### Selecting from crystals with the cubic Laves structure by maximum zone-centre phonon frequency without LO shift

Among 11 crystals with the cubic Laves structure, we look for a maximum zone-centre phonon frequency without LO shift of 129.0 cm⁻¹ within 10.0 cm⁻¹, computing each candidate with PBE in VASP 6.6.1. Each candidate comes with a known mean atomic mass, as listed here:

```
candidate	mean atomic mass (u)
CaPd2	84
TaV2	94
LaAl2	64
InPt2	168
ScAl2	33
LiAg2	74
Li2Pb	74
Hg2Bi	203
HfAl2	77
HfV2	93
NaCd2	83
```

Among crystals with the cubic Laves structure, a higher mean atomic mass has mostly gone together with a lower maximum zone-centre phonon frequency without LO shift in earlier results, and the search makes use of this. Candidate one is HfAl2, which yields 486.3 cm⁻¹. Since the result is too high, we go to a higher mean atomic mass: Hg2Bi, at 203 u, gives 125.3 cm⁻¹. That is within the tolerance, so the search has found its crystal.